**Search among crystals that contain tin for a target minimum direct gap**

RPBE calculations in GPAW 26.7.0 are run one candidate at a time to find which of 11 crystals that contain tin has a minimum direct gap of 1.112 eV, within 0.100 eV. All calculations start from structures relaxed with r2SCAN. Below, the known mean atomic mass is given for each candidate.

```
candidate                  mean atomic mass (u)
SrSnO3 (cubic perovskite)                 50.87
K2SnCl6 (P2_1/c)                          45.51
Ba2TiSnO6 (P4/mmm)                        53.72
Sn3N4 (P31c)                              58.88
Ti2SnO6 (C2)                              34.49
BeSnAs2 (I-42d)                           69.39
BaSnO3 (cubic perovskite)                 60.81
SnSiO4 (I-4)                              35.13
Sn3N4 (P6_3/m)                            58.88
SiGeSnTe6 (Cc)                           109.45
Sn3N4 (I-43d)                             58.88
```

Guiding the choice here is a trend from earlier results for crystals that contain tin, in which a higher mean atomic mass mostly comes with a smaller minimum direct gap.

The first candidate is Ti2SnO6, with a minimum direct gap of 3.727 eV. Since the result is too high, BeSnAs2 is chosen for its higher mean atomic mass (69.39 u). It gives 1.045 eV. This is within the tolerance of the target, so this crystal is the one sought.